Which biaxial strain in the (111) plane gives C (diamond) a band gap of 5.576 eV, within 0.004 eV? To find out, we calculate the band gap with G0W0@PBE in ABINIT at several settings. The crystal structures used here had been relaxed beforehand with PBEsol. Only the settings -1, -0.5, 0, +0.5 and +1 % are open to calculation, and no values in between can be tried.

We begin at +1 % and obtain 5.486 eV. Starting at an end of the range gave a value that was too low. That leaves a single direction to search in, and the next choice is 0 %. It yields 5.561 eV. Right direction, not far enough. At -0.5 %, one step further, the result is 5.575 eV. This is within the tolerance, and the search ends here after three runs.